# Searching crystals that contain germanium for a wanted bulk modulus

The task is to find, among 11 crystals that contain germanium, a crystal with a bulk modulus of 81.9 GPa within 7.0 GPa. We calculate one candidate after another with PBEsol, using the unnamed code. Earlier calculations supply the volume per atom for all candidates, and I list them here.

| candidate | structure | volume per atom (Å³) |
|---|---|---|
| Ge3Se5O | P1 | 24.4 |
| SiGe11 | P3m1 | 22.5 |
| NiPtSiGe | Pmn2_1 | 14.1 |
| ThCu2Ge2 | P4/nmm | 17.1 |
| Si6GeSn2C3 | P1 | 17.3 |
| HfMnIrGe | F-43m | 14.4 |
| FeCoRuGe | F-43m | 12.2 |
| Cd2SiGeAs4 | I-4 | 24.3 |
| Mo3Ge | Pm-3n | 14.8 |
| Sc2SiGeO7 | Cm | 11.9 |
| Mg2SiGeSe6 | R3 | 21.6 |

Earlier results for crystals that contain germanium show that those with a larger volume per atom mostly have a lower bulk modulus. I use this to guide the choice. The first candidate is Ge3Se5O, and its bulk modulus is 24.9 GPa. Since the last value is too low, the next candidate is SiGe11, with a smaller volume per atom of 22.5 Å³. We obtain 69.4 GPa. Drawing a straight line through the last two points, we find the target at a volume per atom of roughly 22.0 Å³. We choose Mg2SiGeSe6, whose volume per atom of 21.6 Å³ lies closest, and obtain 64.0 GPa. With Mg2SiGeSe6, the result moves the wrong way, contrary to the rule of thumb. This shows that more than the volume per atom matters, so we keep searching. Because the result is too low, we move to a smaller volume per atom and choose Si6GeSn2C3 (17.3 Å³). Its result is 84.8 GPa. The search stops here, after four runs, because this crystal meets the target closely enough.